### Searching crystals that contain indium for a given Young's modulus

Question: which of 8 crystals that contain indium has a Young's modulus of 186.1 GPa, within 9.0 GPa? We calculate the Young's modulus with MACE-MPA-0 in MACE, one candidate at a time.

Earlier calculations give the volume per atom for each candidate, as follows.

| candidate | structure | volume per atom (Å³) |
|---|---|---|
| YSc2InN4 | P2/m | 12.62 |
| In2PN | P-4m2 | 20.46 |
| In2SbP | P3m1 | 31.15 |
| AlGa2In2N5 | R-3m | 10.73 |
| InAu2Sb | Pmmn | 23.81 |
| Sc5InN6 | P-6m2 | 13.64 |
| Al2Ga3InSb6 | P31m | 30.76 |
| Al3In3Co2Au2 | Pm | 17.86 |

Earlier results for crystals that contain indium show that those with a larger volume per atom mostly have a lower Young's modulus. That guides the choice here.

1. The first crystal calculated is InAu2Sb. Result: 41.0 GPa.
2. Too low. So next a crystal with a smaller volume per atom: YSc2InN4, whose volume per atom is 12.62 Å³. It gives 295.4 GPa.
3. A straight line through the last two results puts the target at a volume per atom of about 17.43 Å³. Of the candidates left, Al3In3Co2Au2 comes nearest, at 17.86 Å³, and gives 105.3 GPa.
4. Join the last two results with a straight line and the target falls at a volume per atom near 15.63 Å³. We take Sc5InN6, with 13.64 Å³, and get 186.3 GPa.

That fits, so the search stops with this crystal after four runs.